The target is a minimum direct gap of 1.141 eV for YN (rock salt), within 0.007 eV. The setting to vary is the biaxial strain in the (111) plane. Each run uses G0W0@r2SCAN in VASP 6.6.1. The crystal structures were relaxed beforehand with a different method, HSE06. Runs are possible only at -1.5, -1, -0.5 and 0 %.

First run: 0 %. Result: 1.268 eV.
Run one used an end setting and came out too high. That leaves settings on one side only. Next is −0.5 %, which gives 1.228 eV.
A straight line through the last two runs reaches the target at about −1.59 %. The nearest available setting is −1.5 %. It gives 1.137 eV.
This meets the target 1.141 eV. No further runs are needed.